Finding the strain along [100] under uniaxial stress at which Ta3NbO10 (Amm2) has the wanted volume per atom

At which strain along [100] under uniaxial stress does Ta3NbO10 (Amm2) reach a volume per atom of 17.44 Å³, within 0.01 Å³? We settle this with PBEsol calculations done in the unnamed code. The calculations can be done at 0, +0.5, +1 and +1.5 % and at no other settings.

The first run, at 0 %, gives 17.23 Å³.

Our current value was too low. Physics helps here: stretching a crystal usually gives it more volume. That fixes the side of the next setting, +0.5 %, and the run there gave 17.30 Å³.

Taking a straight line through the last two runs, we expect the target near +1.50 %. The run at +1.5 %, the nearest setting available, gives 17.44 Å³.

This result is inside the tolerance, so the search is complete.